Task: find which of 11 crystals that contain scandium has an effective hole mass of 0.431 mₑ, within 0.060 mₑ. The effective hole mass is calculated for one candidate at a time with r2SCAN+rVV10 in VASP 6.6.1. Crystal structures come from a prior relaxation with PBEsol.

From earlier calculations, the candidates have the following values of band gap:

| candidate | band gap (eV) |
|---|---|
| LaScO3 (P3m1) | 4.0 |
| Y2ScGaN4 (R3m) | 0.9 |
| YSc2In2N5 (Cm) | 1.6 |
| Sc3TaO7 (C222_1) | 3.9 |
| Y6ScGaN8 (C2/m) | 0.7 |
| ScAl2GaN4 (Cm) | 3.5 |
| Y2ScInN4 (R3m) | 1.2 |
| LuScAl2O6 (P4/mmm) | 2.2 |
| LaScAl2O6 (Imm2) | 4.2 |
| ScAl3O6 (P-3m1) | 4.8 |
| Sc2GaInS6 (Cm) | 1.8 |

Within crystals that contain scandium, candidates with a larger band gap have mostly shown a larger effective hole mass in earlier results, which directs the selection.

The search starts with LaScO3, whose effective hole mass comes out as 1.984 mₑ. Too high. A candidate with a smaller band gap is next, Y2ScGaN4 (0.9 eV), which gives 0.648 mₑ. This is too high, so the next candidate has a smaller band gap: Y6ScGaN8, with 0.7 eV. It gives 0.442 mₑ. This is the crystal being looked for. The search ends after three runs.